Finding the strain along [1-100] under uniaxial stress that gives MoN (NiAs type) a target uniaxial stress

The task is to find the strain along [1-100] under uniaxial stress at which MoN (NiAs type) has a uniaxial stress of 5.213 GPa, within 1.000 GPa. Calculations with LDA in VASP 6.6.1 provide the answer. For this task, you pick your runs from -2, -1, +1 and +2 % and from nothing else.

At −1 %, the first calculation yields −5.244 GPa. The current value is too low. From physics we know that more stretching needs more tensile stress, so +2 % is the sensible next choice. It yields 10.088 GPa. A straight line through the last two runs reaches the target at about +1.0 %. The nearest available setting is +1 %, which gives 5.045 GPa. This lies within the tolerance, so the search stops.

The following table gathers the runs described above, in the order in which they ran.

| strain (%) | uniaxial stress (GPa) |
|---|---|
| −1 | −5.244 |
| 2 | 10.088 |
| 1 | 5.045 |